Our task is to find, among 8 crystals of the CdI2 type, a crystal with a shear modulus of 59 GPa, within 3 GPa. Each candidate gets its own r2SCAN calculation in the unnamed plane-wave code.

Here is the formation energy for each candidate, taken from earlier calculations.

```
candidate	formation energy (eV/atom)
TiW2	-0.0656
NbMo2	-0.0879
Ag2F	-0.8465
SrSi2	-0.4209
TiMo2	-0.1245
NbRe2	-0.0739
Li2F	-1.9908
Nb2C	-0.6204
```

We lean on a trend from earlier results. In crystals of the CdI2 type, the ones with a higher formation energy mostly show a higher shear modulus, and that tells us where to look.

1. The first candidate is TiW2, which gives 88 GPa.
2. That is too high, so we pick a crystal with a lower formation energy: SrSi2, at -0.4209 eV/atom, which gives 39 GPa.
3. A straight line through the last two results aims at a formation energy near -0.2759 eV/atom. So we run TiMo2, whose formation energy of -0.1245 eV/atom is the closest left, and get 70 GPa.

So here is where the search ends. The results so far and the rule we follow put the formation energy we want between -0.4209 eV/atom and -0.1245 eV/atom, but none of the untried candidates falls in that window. The closest we get is TiMo2's, at 70 GPa.